# Band gap across crystals of three elements: a screening study

This search covers 17 crystals of three elements, and the aim is a band gap of 5.420 eV within 0.100 eV. Candidates are calculated one by one with RPBE in ABINIT 10.8.3. All calculations start from structures previously relaxed with PBEsol. Known in advance, the mean atomic mass of the candidates is shown below.

```
candidate  structure  mean atomic mass (u)
Ga4Sb3As         R3m                  89.9
NaTcO4        I4_1/a                  30.7
Al4Sb3As          Cm                  68.5
TiGe3O8         C2/m                  32.8
AlInP2         P-4m2                  50.9
HfGeO4          Cmmm                  52.5
Zn2SeS         P-4m2                  60.4
Hg2SeS        P6_3mc                 128.1
WSiC2          P-4m2                  59.0
ZrSi3O8           C2                  25.3
LiNbO3           R3c                  29.6
HfTiO4        I4_1md                  48.4
KNbO3            R3m                  36.0
MoSiC2         P-4m2                  37.0
ZrTi3Si8          Cm                  38.3
Zr2HfO6         Immm                  50.8
Li2ScTa         Pmm2                  59.9
```

Earlier results for crystals of three elements show that those with a higher mean atomic mass mostly have a smaller band gap, and this guides the choice.

1. First in line is NaTcO4, whose band gap is 2.996 eV.
2. This is too low, so a crystal with a lower mean atomic mass is next: ZrSi3O8, with 25.3 u. It gives 5.474 eV.

Thus the crystal being looked for is found after two runs.